At what biaxial strain in the (110) plane does ScAlN2 (P4/mmm) have an in-plane stress of -7.3 GPa, within 0.7 GPa? Calculations with MACE-MPA-0 in MACE answer this. Of all possible settings, only -1.6, -0.8, +0.8 and +1.6 % are covered by calculations.

The search begins at +0.8 %, with a result of 3.1 GPa. It is known that more stretching needs more tensile stress. With the current value too high, the next run uses -0.8 % and yields -3.5 GPa. The last two runs, joined by a straight line, point to roughly -1.72 %. -1.6 % is the closest setting available and yields -7.3 GPa. Here the result is close enough to -7.3 GPa to fall within the tolerance, which ends the search.